# Finding the biaxial strain in the (010) plane that gives KTiTeO (Pmm2) the wanted density

The goal is a density of 3.407 g/cm³ for KTiTeO (Pmm2), within 0.007 g/cm³. We vary the biaxial strain in the (010) plane and calculate each setting with PBE in CP2K. We can run the calculations only at -2, -1, 0, +1 and +2 %.

The first run, at 0 %, gives 3.445 g/cm³.

The current value is too high. Physics tells us that stretching a crystal usually lowers its density. On that basis we pick +1 % next and get 3.409 g/cm³.

That is within the tolerance, so no further runs are needed.